We look for the biaxial strain in the (001) plane at which CdSi2SnO6 (C2/c) has a strain normal to the plane of -0.7 %, within 0.1 %, using SevenNet-l3i5 in SevenNet 0.13.0. Runs are possible only at the following settings: -2.4, -1.2, +1.2 and +2.4 %.

We start at -2.4 % and obtain 1.5 %. So far the result is too high, and a crystal that is stretched in a plane usually gets thinner across it. That points to -1.2 % as the next setting. It gives 0.7 %. A straight line through the two latest results hits the target at about +0.9 %. The closest setting is +1.2 %, with a result of -0.7 %. This result is close enough to -0.7 %, so we stop here.